**Selection of crystals that contain silicon by band gap**

The objective is to find, among 11 crystals that contain silicon, a crystal whose band gap is 1.9 eV within 0.2 eV. Each candidate is calculated separately with PBE in VASP. Values of the mean nearest-neighbour distance from earlier calculations are available for all candidates and are tabulated below.

| candidate | structure | mean nearest-neighbour distance (Å) |
|---|---|---|
| LaYSi2O7 | C2 | 1.77 |
| Ni5Pd3Si8 | Pm | 2.33 |
| SiO2 | P6_222 | 1.62 |
| La2SiPbO6 | I4/m | 2.00 |
| Fe6SiGe | P4/mmm | 2.53 |
| Ru4SiPb | P-6m2 | 2.54 |
| Ta2NbVSi2 | P3m1 | 2.52 |
| HfTiSi4 | Amm2 | 2.54 |
| MgSiAs2 | I-42d | 2.45 |
| SiGeSn2O8 | R3m | 1.72 |
| HfTiSi2O8 | P2 | 1.83 |

Earlier results for crystals that contain silicon show that those with a larger mean nearest-neighbour distance mostly have a smaller band gap. This guides the choice of the next candidate.

1. Starting with Ru4SiPb, the calculation yields a band gap of 0.0 eV.
2. To raise the result, the next crystal has a smaller mean nearest-neighbour distance: Ni5Pd3Si8, at 2.33 Å. Its calculation gives 0.0 eV.
3. Since the result falls short of the target, the next candidate should have a smaller mean nearest-neighbour distance. This is La2SiPbO6 (2.00 Å), which gives 1.9 eV.

The search is therefore complete, with this crystal as the result after three runs.